Which of 11 crystals of space group Fm-3m has a shear modulus of 25.8 GPa, within 4.0 GPa? We answer this by calculating the shear modulus of one candidate after another with SevenNet-l3i5 in SevenNet.

Values of mean nearest-neighbour distance for all candidates, known from earlier calculations, are collected in the table below.

```
candidate	mean nearest-neighbour distance (Å)
Ba2TiSnO6	2.20
Sr2GePbO6	2.14
Ba2TaAlO6	2.17
TiPd7	2.79
K2WCl6	2.65
BaSrTa2O6	2.22
K2TaSbO6	2.17
Cs2WCl6	2.70
Ba2ScSnO6	2.27
Rb2WCl6	2.67
RbKCa2F6	2.44
```

For crystals of space group Fm-3m, earlier results indicate that the shear modulus is mostly lower where the mean nearest-neighbour distance is larger. This trend guides the search.

We start with Rb2WCl6, which gives 3.7 GPa. This is below the target, so a crystal with a smaller mean nearest-neighbour distance is next: RbKCa2F6, with 2.44 Å. It gives 26.5 GPa. It is the crystal that was looked for, and the search ends here.